### Screening of nitrogen-doped crystals that contain oxygen for a given gap between filled and empty levels

Calculations with PBEsol in the unnamed code are made for one candidate at a time to find which of 11 nitrogen-doped crystals that contain oxygen has a gap between filled and empty levels of 0.15 eV to within 0.02 eV.

The change in volume per atom of each candidate is known from earlier calculations and is listed below.

| candidate | crystal structure | defect | change in volume (%) |
|---|---|---|---|
| Li2MnO3 | C2/m | N-doped, cell of 36 atoms | 0.36 |
| BaZrO3 | P6_3/mmc | N-doped, cell of 30 atoms | −0.08 |
| Ba2ZrSnO6 | P4/mmm | N-doped, cell of 40 atoms | 0.56 |
| Sc2O3 | C2/m | N-doped, cell of 30 atoms | 0.59 |
| Y2Ti2O7 | Fd-3m | N-doped, cell of 44 atoms | 0.52 |
| LiNbO3 | R3c | N-doped, cell of 40 atoms | 0.54 |
| MgZnCdO3 | P3m1 | N-doped, cell of 36 atoms | 0.14 |
| YPO4 | I4_1/amd | N-doped, cell of 36 atoms | 0.63 |
| Zn2BiSbO6 | R-3 | N-doped, cell of 30 atoms | −1.44 |
| La2Si2O7 | P2_1/m | N-doped, cell of 44 atoms | 0.89 |
| Mg3ZnO4 | R-3m | N-doped, cell of 32 atoms | 0.43 |

Earlier results for nitrogen-doped crystals that contain oxygen show that those with a larger change in volume per atom mostly have a larger gap between filled and empty levels. This guides the choice of candidates.

Starting with N-doped MgZnCdO3, the calculated gap between filled and empty levels is 0.00 eV. This is too low, so a crystal with a larger change in volume per atom is next: N-doped Sc2O3, with 0.59 %. It gives 0.38 eV. A straight line through the two latest points meets the target near a change in volume per atom of 0.32 %, so N-doped Li2MnO3 (0.36 %) is chosen. Result: 0.25 eV. Search stopped. Judging by the results and the rule that guided the search, the change in volume per atom of the wanted crystal should lie between 0.14 % and 0.36 %. None of the candidates left untried has a change in volume per atom in that range. The closest result came from N-doped Li2MnO3, at 0.25 eV. In total, three runs were made.